# Which of the films with (010) faces has the wanted electron affinity

The question is which of 10 films with (010) faces has an electron affinity of 1.32 eV, within 0.20 eV. I calculated the electron affinity with PBEsol in SIESTA, one candidate at a time.

For each candidate, the band gap is already available from earlier calculations:

```
candidate	crystal structure	film	band gap (eV)
MgZn3O4(010)	Cm	6.5 Å	2.0
NaHO(010)	P2_1/m	5.1 Å	2.8
SiSnSO3(010)	–	9 Å, S at the surface	1.0
SiGeO4(010)	Cmmm	12.3 Å	2.2
PtGeO3(010)	Cc	11.7 Å	0.3
Ga3InSbAs3(010)	Cm	4.2 Å	1.6
Ge2SiN4(010)	P2_1/m	7.6 Å	0.9
HfO2(010)	P2_1/c	5.2 Å	2.4
Ti2N2O(010)	Cmc2_1	9.0 Å	2.1
Al3InAs4(010)	Cm	8.2 Å	1.6
```

Earlier results for films with (010) faces show that a larger band gap mostly goes with a smaller electron affinity, so that's a useful guide for picking the next candidate. Starting with Al3InAs4(010), the calculated electron affinity is 3.70 eV. That's above the target. Next is NaHO(010), whose band gap is larger at 2.8 eV, and it gives 1.23 eV. This crystal fits 1.32 eV, which means the search is over after two runs.